Finding the pressure that gives Co2NiRuSi8 (Cmmm) a chosen volume per atom

At what pressure does the volume per atom of Co2NiRuSi8 (Cmmm) reach 12.55 Å³, to within 0.03 Å³? We answer this with PBEsol calculations in VASP 6.6.1. Since calculations could be done at 0, 2.5, 5, 7.5 and 10 GPa only, the question must be answered among these values.

Starting at 7.5 GPa, we find 12.68 Å³.

With the value too high, the relevant fact is that pressure lowers the volume per atom. Accordingly the next run uses 10 GPa, giving 12.54 Å³.

That is close enough to 12.55 Å³, and the search stops after two runs.

Interpolation between the calculated points puts the setting for exactly 12.55 Å³ at about 9.82 GPa.